In this part we want to find the pressure at which the band gap of CdF2 (fluorite) reaches 3.145 eV, within 0.010 eV. To answer this we ran calculations with LDA in ABINIT. Only the settings 0, 2.5, 5 and 10 GPa were possible for the runs.

At 0 GPa, the result is 3.005 eV. The value from the first run, at the extreme setting, was too low. With only one direction left to go, we moved on to 2.5 GPa. This run gave 3.074 eV. Following a straight line through the two latest points, the target should be at roughly 5.1 GPa. At 5 GPa, the closest setting available, we get 3.138 eV. This meets the target of 3.145 eV within the tolerance, which ends the search.